The aim is to identify, among 12 crystals that contain chlorine, one with a band gap of 1.5 eV within 0.2 eV, and to this end the candidates are calculated one at a time with PBE in VASP. The formation energy of each candidate, known from earlier calculations, is listed in the following table.

| candidate | formation energy (eV/atom) |
|---|---|
| Cd2PCl (R-3m) | -0.338 |
| K2WBr2Cl4 (I4/mmm) | -1.250 |
| NaInCl4 (R-3m) | -1.186 |
| Ba3SrCl4F4 (I4mm) | -3.285 |
| NaAuCl2 (P4/mmm) | -0.830 |
| Cs2ZrCl2F4 (P4/mmm) | -2.594 |
| LaY3Cl12 (P-6) | -2.308 |
| Cs2InBiBrCl5 (I4mm) | -1.421 |
| Li4ICl3 (Pm-3m) | -1.641 |
| Tl3Br2Cl (P-6m2) | -0.959 |
| Zr2Pb2N3Cl3 (Pmm2) | -0.652 |
| Cs2CdCl3F (I4mm) | -1.839 |

Earlier results for crystals that contain chlorine show that those with a higher formation energy mostly have a smaller band gap, and this trend guides the choice of candidates. The search begins with Ba3SrCl4F4, whose band gap comes out as 5.5 eV. With the value too high, the next choice is Li4ICl3, which has a higher formation energy of -1.641 eV/atom and gives 5.3 eV. Since this is too high, a crystal with a higher formation energy is taken next: Cd2PCl, with a formation energy of -0.338 eV/atom, which gives 0.0 eV. From a straight line through the last two results, the target should correspond to a formation energy of roughly -0.707 eV/atom, and the nearest remaining candidate, Zr2Pb2N3Cl3 with -0.652 eV/atom, gives 0.0 eV. With the value too low, the next choice is K2WBr2Cl4, which has a lower formation energy of -1.250 eV/atom and gives 0.0 eV. Because the value is below the target, Cs2InBiBrCl5 is tried next, since its formation energy of -1.421 eV/atom is lower. It returns 1.4 eV. The search therefore ends with this crystal, which matches the target of 1.5 eV after six runs.